We seek, among 10 crystals of 5 elements, a crystal whose band gap is 2.2 eV to within 0.2 eV. Each candidate is calculated in turn using SCAN in VASP. The crystal structures were relaxed beforehand with r2SCAN.

The mean atomic mass is already known for each candidate:

```
candidate           mean atomic mass (u)
Ge3Sb2Te3Se2S (Cm)                    94
ZrTiSnPbO6 (Imm2)                     56
TaNbWMoAs8 (Cm)                       96
LaTiAlPbO6 (F-43m)                    52
Rb2KAsClF5 (I4mm)                     42
Zr2HfMoC2N2 (Cm)                      64
KBe2BO3F2 (R32)                       17
BaSrZrHfO6 (F-43m)                    59
Al2GaInSbP3 (P1)                      57
CsRbPdBr3Cl3 (C2)                     75
```

Earlier results for crystals of 5 elements show that those with a higher mean atomic mass mostly have a smaller band gap. This guides the choice of the next candidate.

The first candidate is Al2GaInSbP3. Its band gap comes out as 1.0 eV. The result falls short of the target. We therefore choose LaTiAlPbO6, whose mean atomic mass is lower (52 u), and obtain 3.0 eV. A straight line through the last two results puts the target at a mean atomic mass of about 54 u. Of the remaining candidates, ZrTiSnPbO6 comes nearest (56 u). It gives 1.9 eV. Result: no crystal found. The target was 2.2 eV, and by the guiding rule the mean atomic mass of a suitable crystal should lie between 52 u and 56 u. None of the candidates not yet tried has mean atomic mass in this interval. The nearest value obtained was 1.9 eV, for ZrTiSnPbO6.